Among 14 crystals that contain titanium, a crystal with a formation energy of -0.904 eV/atom, within 0.050 eV/atom, was sought by calculating the formation energy of one candidate after another with PET-OMAD-S in UPET. For each candidate, the mean nearest-neighbour distance had already been calculated. These values are as follows.

| candidate | mean nearest-neighbour distance (Å) |
|---|---|
| TiZnPt2 (Heusler) | 2.672 |
| TiTaV2Ge2 (P4mm) | 2.559 |
| HfTi3AlN3 (P-6m2) | 2.197 |
| TiNbMo2Si8 (Pm) | 2.535 |
| Hf2TiB6 (R-3m) | 1.994 |
| Hf3TiC2N2 (P4mm) | 2.181 |
| TiNbAl4CuRu (Pmm2) | 2.617 |
| TiW2Si3Ge3 (Cm) | 2.618 |
| ZrTi3Si4 (Pmm2) | 2.615 |
| TiTa2N (P4/nmm) | 2.213 |
| TiVGe2 (Cmmm) | 2.534 |
| HfTiWN3 (P3m1) | 2.155 |
| ZrTiCu2 (Amm2) | 2.582 |
| Ti2NCl (P-6m2) | 2.235 |

Among crystals that contain titanium, a larger mean nearest-neighbour distance has in earlier results mostly gone with a higher formation energy, which served as a guide in choosing the next candidate. A calculation for TiVGe2, the first candidate, yields -0.343 eV/atom. Since the value exceeds the target, the next candidate is TiTa2N, whose mean nearest-neighbour distance is smaller at 2.213 Å. Its result is -0.910 eV/atom. This crystal is therefore the one that was sought, and the search ended there.